Searching crystals of space group P-42m that contain gold for a target lattice parameter a

To find which of 10 crystals of space group P-42m that contain gold reaches a lattice parameter a of 6.1328 Å within 0.0300 Å, calculations with PET-OMat-S in UPET 0.3.1 are made candidate by candidate.

Already known for each candidate is the mean atomic mass, given in the following table.

| candidate | mean atomic mass (u) |
|---|---|
| Ag2AuAsS4 | 77 |
| Al5In3Au4 | 106 |
| Al5Au4Sn3 | 107 |
| Cu2AuAsS4 | 66 |
| Zn3Al5Au4 | 93 |
| Li2AuAsS4 | 52 |
| Cu2AuAsSe4 | 89 |
| Al5Ga3Au4 | 94 |
| Ga2Au4Sn4BiSb | 144 |
| Au8SO3 | 138 |

The choice is guided by earlier results for crystals of space group P-42m that contain gold: in these, a higher mean atomic mass mostly comes with a larger lattice parameter a. To begin with, Al5Au4Sn3 is calculated and yields 6.3385 Å. That is too high, so a crystal with a lower mean atomic mass comes next: Al5Ga3Au4, whose mean atomic mass is 94 u. It gives 6.1101 Å. The crystal thus meets the target within the tolerance, and the search ended.